At which share of W replaced by Mo does the lattice parameter a of WSeS (single layer) equal 3.28 Å, within 0.01 Å? Calculations with GFN1-xTB in tblite settle it. The search is limited to 0, 25, 50, 75 and 100 %. Runs cannot be made at any other setting.

At 100 %, the first calculation gives 3.32 Å.

The first run used the setting at one end of the range. Its value was too high. Only settings on one side remain. The next run uses 75 %. It gives 3.30 Å.

The last two runs suggest, on a straight line, a setting of about 50 %. The nearest available one is 50 %. At 50 %, the value is 3.28 Å.

This lies within the tolerance. The search took three runs.

The following table gathers every run from the text. Each appears in the order it was made.

```
share replaced (%),a (Å)
100,3.32
75,3.30
50,3.28
```